The problem is to find which of 8 crystals of four elements has a volume per atom of 23.63 Å³, within 0.70 Å³. The volume per atom is calculated with rev-vdW-DF2 in VASP 6.6.1, for one candidate at a time.

Each candidate's mean atomic mass is known already, and the table below lists it.

| candidate | mean atomic mass (u) |
|---|---|
| InGeBi3Te7 (P3m1) | 142.3 |
| TiSb2O6F2 (P-3m1) | 38.7 |
| Mo2Te2SeS (P3m1) | 93.0 |
| Sc2BiIO4 (P4/mmm) | 61.2 |
| Si6Ge2SnC5 (R3m) | 35.2 |
| NaAgB2C2 (P-3m1) | 29.4 |
| La2BeSb2Te (P-6m2) | 109.7 |
| InBPN (P-6m2) | 42.7 |

The choice is guided by a tendency seen in earlier results for crystals of four elements: a higher mean atomic mass mostly goes with a larger volume per atom.

The first candidate is NaAgB2C2. Its volume per atom comes out as 9.75 Å³. This is too low, so a crystal with a higher mean atomic mass is taken next: Mo2Te2SeS, with a mean atomic mass of 93.0 u. It gives 21.94 Å³. A straight line through the last two results puts the target at a mean atomic mass of about 101.8 u. Of the remaining candidates, La2BeSb2Te comes nearest (109.7 u), and it gives 38.16 Å³. The closest result of the search was 21.94 Å³, obtained for Mo2Te2SeS. It does not complete the exercise, however. The rule applied throughout, combined with the results so far, confines the wanted mean atomic mass to the interval from 93.0 u to 109.7 u, and no untried candidate has a value there. After three runs, the search is ended without a crystal being found.